The question here is the biaxial strain in the (0001) plane at which SnSeS (P3m1) attains an in-plane stress of 0.83 GPa, within 0.20 GPa, and it is answered by calculations with SevenNet-0+D3(BJ) in SevenNet. Runs could be performed at -1.6, -0.8, +0.8 and +1.6 % and at no other settings.

The search begins at +1.6 %, which gives 1.65 GPa.

The value so far was too high. Since more stretching needs more tensile stress, the next run moved to +0.8 %, which gave 0.85 GPa.

The result falls within the tolerance, which concluded the search.